# Finding the biaxial strain in the (0001) plane at which CrSi2 (P6_422) has a desired minimum direct gap

Calculations with LDA in CP2K were used to locate the biaxial strain in the (0001) plane at which the minimum direct gap of CrSi2 (P6_422) came to 0.662 eV, within 0.007 eV. Only the settings -2.25, -1.5, -0.75 and 0 % were available for the calculations.

At 0 %, the initial run resulted in 0.531 eV. Since the opening run at an outermost setting fell short of the target, the search continued on the one remaining side, with -0.75 %, which yielded 0.574 eV. A straight line through the last two runs reached the target at about -2.28 %. The nearest available setting, -2.25 %, gave 0.666 eV. This met the target of 0.662 eV within the tolerance, completing the search after three runs.